Which of the 9 selenium-doped crystals that contain tellurium has a change in volume per atom within 0.080 % of −1.610 %? I calculated the candidates in turn with MACE-MPA-0, using MACE. For each candidate, the distance to the site's neighbours from earlier calculations is as follows.

```
candidate   crystal structure                                                                defect  mean distance to neighbours (Å)
PdTe                NiAs type                                            Se-doped, cell of 32 atoms                            2.770
Ga4SnSb2Te              I-42m                                            Se-doped, cell of 32 atoms                            2.642
Zr5Te4                   I4/m                                            Se-doped, cell of 27 atoms                            2.839
Pb2TeS                   R-3m  Se-doped, −1.5% biaxial strain in the (0001) plane, cell of 28 atoms                            3.099
BeTe              zinc blende                                            Se-doped, cell of 32 atoms                            2.347
Li2ZrTeO6                  R3                                            Se-doped, cell of 40 atoms                            1.853
Li2GaPTe               P4/mmm                                            Se-doped, cell of 25 atoms                            2.669
Nb3Te                   Pm-3n                                            Se-doped, cell of 32 atoms                            2.950
Bi2TeO2                I4/mmm                                            Se-doped, cell of 25 atoms                            3.726
```

The choice of the next candidate is guided by earlier results for selenium-doped crystals that contain tellurium, in which a larger distance to the site's neighbours mostly coincided with a larger change in volume per atom. Starting with Se-doped Li2ZrTeO6, the result is −1.788 %. That is too low, so the next candidate should have a larger distance to the site's neighbours: Se-doped BeTe, at 2.347 Å. It gave −1.699 %. Draw a straight line through the last two points. It reaches the target at a distance to the site's neighbours of roughly 2.841 Å. Se-doped Zr5Te4, at 2.839 Å, is the closest match left. It gives −0.946 %. Since the result is above the target, I chose a crystal with a smaller distance to the site's neighbours, namely Se-doped Ga4SnSb2Te (2.642 Å), which gave −1.082 %. After four runs, the search has not found a suitable crystal. The results and the guiding rule place the wanted distance to the site's neighbours between 2.347 Å and 2.642 Å, yet no candidate left to try lies in that interval. The nearest value came from Se-doped BeTe, with −1.699 %.